### Searching crystals that contain germanium for a target band gap

We have 10 crystals that contain germanium and want one whose band gap is 1.87 eV, give or take 0.10 eV. The band gap is calculated with PBEsol in GPAW 26.7.0 with local orbitals, one candidate at a time. The crystal structures were relaxed beforehand with PBE. Here is the mean atomic mass of each candidate, which we already know:

```
candidate	mean atomic mass (u)
SiGe2SnO8 (P-1)	35
Si5GeN8 (Pm)	23
Si3Ge3N8 (C2)	30
MgCu2GeTe4 (I-4)	92
SiGe2SnO8 (C2)	35
Ti2GeO6 (C222)	29
Si2GeC3 (P6_3mc)	27
GeSnPbC (P3m1)	103
CaAl2Ge2 (P-3m1)	48
HfSiGe2O8 (P-1)	40
```

In earlier results for crystals that contain germanium, those with a higher mean atomic mass have tended to show a smaller band gap, and we use that to choose the next candidate.

1. Starting with SiGe2SnO8 (C2), we get a band gap of 2.77 eV.
2. To bring the value down to the target, we chose a crystal with a higher mean atomic mass, namely HfSiGe2O8 at 40 u. The result is 1.88 eV.

That matches the target of 1.87 eV, so this crystal is our answer and the search is done.